The question is at which biaxial strain in the (0001) plane the minimum direct gap of AlGaCu2O4 (P-3m1) reaches 2.21 eV, within 0.01 eV. Calculations with PW91 in GPAW 26.7.0 provide the answer. All calculations start from geometries that had been relaxed with PBEsol. Only the settings -1.2, 0, +1.2 and +2.4 % can be examined, as the runs are restricted to these values.

The value obtained at 0 %, the starting point, is 2.16 eV.

The value is too low, but the direction of the required change is not yet known. A calculation at +1.2 % gives 2.10 eV.

According to a linear estimate from the last two runs, the target lies near -1.0 %. At -1.2 %, the nearest setting available, the calculation yields 2.21 eV.

That result falls within the tolerance, which brought the search to an end.